The aim is to determine the strain along [110] under uniaxial stress at which the transverse strain of CaO (rock salt) reaches 0.383 % to within 0.070 %. The question is addressed through calculations with rigid-ion Morse in LAMMPS 22 Jul 2025. Runs were possible at -2.4, -1.2, +1.2 and +2.4 % only, and the discussion below is confined to these settings.

The first calculation, at −2.4 %, gives 0.741 %. At −1.2 %, the calculation gives 0.370 %. This setting was selected because the preceding value was too high and because a crystal that is stretched in one direction usually shrinks across it. As this value is within the tolerance of the target, the search is concluded, having required two runs in total.